Selecting a crystal from crystals of space group P2/m by its band gap

To find the crystal among 10 crystals of space group P2/m whose band gap is 1.5 eV, within 0.1 eV, the candidates were calculated one by one with FLEUR at the PW91 level. These calculations start from crystal structures which had been relaxed with PBEsol beforehand. The following table gives the mean atomic mass of each candidate, which was known before the search.

```
candidate     mean atomic mass (u)
HfTa2NbN4                    86.17
ZrHf2MoN4                    75.02
ZrTa2NbN4                    75.26
Si3GeO8                      23.74
CaY2Te4                     104.04
GaInCu2O4                    46.95
Sc2AlInN4                    35.97
TiTa2NbN4                    69.84
ZrHf2WN4                     86.01
Sc4Al2GaInN8                 33.15
```

For crystals of space group P2/m, earlier results indicate that a higher mean atomic mass usually goes together with a smaller band gap. This helped in deciding which candidate to try.

The first calculation was done for HfTa2NbN4, and the result is 0.0 eV.

As this is too low, a crystal with a lower mean atomic mass was needed, so TiTa2NbN4 (mean atomic mass of 69.84 u) came next and gave 0.0 eV.

The result is too low, which points to a lower mean atomic mass. The next candidate is therefore Sc2AlInN4, with a mean atomic mass of 35.97 u, and it gives 1.4 eV.

That is within the tolerance, which identifies this crystal as the one being searched for.